MACE-MPA-0+D3(BJ) calculations in MACE, one candidate at a time, are used to find which of 11 crystals that contain indium reaches an elastic constant C44 of 74.00 GPa within 2.00 GPa. The mean nearest-neighbour distance of each candidate is known from earlier calculations, as listed below.

| candidate | structure | mean nearest-neighbour distance (Å) |
|---|---|---|
| In4Sb3P | P-43m | 2.6780 |
| InTl3CdAs4Se | R3m | 2.6637 |
| Ga4In3Sb4As3 | R3m | 2.5983 |
| Al3InO6 | R-3 | 1.8894 |
| AlInTe2 | P-6m2 | 2.7088 |
| GaIn3As2P2 | P-4m2 | 2.5345 |
| InSe | P6_3/mmc | 2.6596 |
| In3AsP2 | I-4m2 | 2.5792 |
| Y2GaInO6 | R3 | 2.0923 |
| Al2GaInSb4 | P-4m2 | 2.6785 |
| ScInO3 | R3c | 2.0823 |

Guided by earlier results, in which crystals that contain indium with a larger mean nearest-neighbour distance mostly show a lower elastic constant C44, the search proceeds accordingly.

We start with InTl3CdAs4Se, whose elastic constant C44 comes out as 9.92 GPa. This is too low, so a crystal with a smaller mean nearest-neighbour distance follows: ScInO3 (2.0823 Å), giving 74.12 GPa. This crystal meets the target of 74.00 GPa, ending the search after two runs.